It was to be determined at which thickness of a film with (11-20) faces the mean nearest-neighbour distance of CuPt (R-3m) comes to 2.5933 Å within 0.0002 Å. Calculations were performed with Quantum ESPRESSO at the PBE level. The accessible settings are restricted to 4.1, 5.5, 6.8 and 8.2 Å, and no runs are possible at any other value.

A first calculation was made at 6.8 Å, yielding 2.5942 Å.

The first value lies above the target. To establish which way to proceed, a second run was carried out at 4.1 Å. The result was 2.5934 Å.

This lies within the tolerance, and the search is ended.